Which of 10 films with (110) faces has an ionisation energy of 7.7 eV, within 0.1 eV? The ionisation energy is calculated for one candidate at a time with HSE06@PBE in GPAW 26.7.0. All structures are those obtained by prior relaxation with PBE. Earlier calculations give the following band gaps for the candidates.

```
candidate	crystal structure	film	band gap (eV)
Li2O(110)	antifluorite	8.2 Å	4.78
In3SbAs2(110)	–	13 Å, Sb at the surface	0.69
Mg2ZnCdO4(110)	P4mm	8.9 Å	2.46
SiS2(110)	–	10 Å, S at the surface	3.57
NaAlAsI(110)	Fmmm	11.7 Å	1.29
Si2N2O(110)	Cmc2_1	9.4 Å	5.07
SrH2(110)	fluorite	10.4 Å	2.41
MgTe(110)	zinc blende	6.9 Å	3.06
PbTe(110)	rock salt	4.6 Å	1.63
GeSe2(110)	I-42d	6.4 Å	2.13
```

In earlier results for films with (110) faces, those with a larger band gap mostly showed a higher ionisation energy. Candidates are chosen with this in mind.

Calculation begins with NaAlAsI(110), whose ionisation energy is 4.7 eV. Since the value is too low, Li2O(110) follows, with its larger band gap of 4.78 eV. The result is 6.1 eV. Too low, so the search turns to a larger band gap, choosing Si2N2O(110) (5.07 eV), which gives 7.7 eV. This crystal is therefore the one sought, and the search ends.